## Tuning the volume per atom of Mg3ZnO4 (Pm-3m) by biaxial strain in the (001) plane

This section reports on a search for the biaxial strain in the (001) plane at which Mg3ZnO4 (Pm-3m) attains a volume per atom of 9.50 Å³, with a tolerance of 0.02 Å³. All runs use SCAN in VASP. It should be noted that results can be obtained only at -1.6, -0.8, 0, +0.8 and +1.6 %.

The initial run was made at 0 % and produced 9.32 Å³. It is established that stretching a crystal usually gives it more volume. Given that the value so far is too low, the next setting to examine is +0.8 %, and its result is 9.41 Å³.

A straight line through the last two runs reaches the target at about +1.60 %. The nearest available setting is +1.6 %, which gave 9.51 Å³. This value agrees with the target of 9.50 Å³ within the tolerance, and the search ends here.

The table below gives the complete record of runs, arranged in the order in which they were made.

```
strain (%)  volume per atom (Å³)
0                           9.32
0.8                         9.41
1.6                         9.51
```